At which strain along [100] under uniaxial stress does the volume per atom of ZrHfN2 (C2/m) reach 11.617 Å³, within 0.006 Å³? I answer this question with calculations using PET-OMAD-S in UPET. The available data are limited to the settings 0, +1, +2 and +3 %.

The run at 0 %, with which I began, gives 11.572 Å³.
It is known that stretching a crystal usually gives it more volume. With the current value too low, this points me towards +1 %, where the result is 11.614 Å³.
This meets the target of 11.617 Å³ within the tolerance, which concludes the search.